At which biaxial strain in the (001) plane does the in-plane stress of NiO (rock salt) reach −1.42 GPa, within 0.30 GPa? Calculations with rev-vdW-DF2 in VASP 6.6.1 answer this. At settings other than -1.5, -0.75, +0.75 and +1.5 %, no runs can be done.

A first calculation at +1.5 % returns 3.05 GPa.

Next is −0.75 %, chosen because more stretching needs more tensile stress and the value so far is too high. It gives −1.42 GPa. This falls within the tolerance, so the search for −1.42 GPa ends with two runs.